This search looks for the biaxial strain in the (100) plane at which InCuSe2 (I-42d) reaches a mean nearest-neighbour distance of 2.4553 Å, within 0.0006 Å. I ran the calculations with LDA in SIESTA 5.4.2. The available settings are limited to 0, +0.8, +1.6 and +2.4 %, and I have no runs at any other value.

At 0 %, the first result was 2.4473 Å. The last value was too low. Because stretching a crystal usually moves its atoms apart, I chose +1.6 % for the next run, and it gave 2.4557 Å. The result lies within the tolerance of the target, so no further runs are needed. Interpolating between the runs, exactly 2.4553 Å would be reached at about +1.524 %.